At which biaxial strain in the (001) plane does the density of TiWO4 (Pmn2_1) reach 7.66 g/cm³ within 0.01 g/cm³? Determined by calculations with PBEsol in VASP. Of all settings, only -2, -1, 0, +1 and +2 % can be used for runs.

At 0 % the value is 7.61 g/cm³. It is known that stretching a crystal usually lowers its density. With the value too low, this favours −1 %, which gives 7.67 g/cm³.

That matches 7.66 g/cm³ within tolerance, and the search stops here, after two runs. Interpolating between runs gives about −0.83 % for exactly 7.66 g/cm³.